Target: a defect formation energy of 2.58 eV, within 0.60 eV, among 16 point defects in crystals that contain oxygen. Calculations are r2SCAN+D3(BJ)-ATM in the unnamed plane-wave code, one candidate per run.

I collected the outward shift of the neighbours of the candidates from earlier calculations:

```
candidate    crystal structure                                              defect  mean outward shift of neighbours (Å)
ScGaCu2O4                P-3m1                        Ga vacancy, cell of 31 atoms                                 0.182
LiRuBi2O6               P2_1/c           O vacancy (4-fold site), cell of 39 atoms                                 0.072
BaO                  NiAs type                         O vacancy, cell of 35 atoms                                 0.083
Mg2ZnO3                  P-3m1                        Zn vacancy, cell of 23 atoms                                 0.080
Na6S5O                    P31m           S vacancy (site 2 of 3), cell of 35 atoms                                -1.180
CdO                   P4_2/mnm                         O vacancy, cell of 31 atoms                                -0.233
Zn3TeO6                     R3          Zn vacancy (site 1 of 3), cell of 39 atoms                                 0.123
Mg2ZnCdO4                 Pmm2                        Zn vacancy, cell of 31 atoms                                 0.174
Sc2AlInO6                   R3                        Al vacancy, cell of 39 atoms                                 0.255
Ba2ZrTiO6                 P4mm                        Ti vacancy, cell of 39 atoms                                 0.128
Y2Si2O7                   C2/m                        Si vacancy, cell of 32 atoms                                 0.171
La2LuScO6                   Pm           O vacancy (site 4 of 6), cell of 29 atoms                                 0.120
Mg2BiSb3O12               Cmm2           O vacancy (site 2 of 6), cell of 35 atoms                                 0.019
Ca2VO3                    C2/m  O vacancy (next to 3 Ca and 3 V), cell of 47 atoms                                -0.004
ScInCdO4                   R3m                        Cd vacancy, cell of 48 atoms                                -0.011
Ba2IrO4                 I4/mmm          O vacancy (next to 2 Ir), cell of 34 atoms                                -0.169
```

Among point defects in crystals that contain oxygen, a larger outward shift of the neighbours has mostly gone with a higher defect formation energy in earlier results, so I let that guide the choice.

Candidate 1 is the Ga vacancy in ScGaCu2O4. Result: 7.05 eV.

Above target. Next candidate: the O vacancy in CdO, outward shift of the neighbours -0.233 Å, which is smaller. It gives 2.67 eV.

This is within tolerance, so the search ends here after two runs.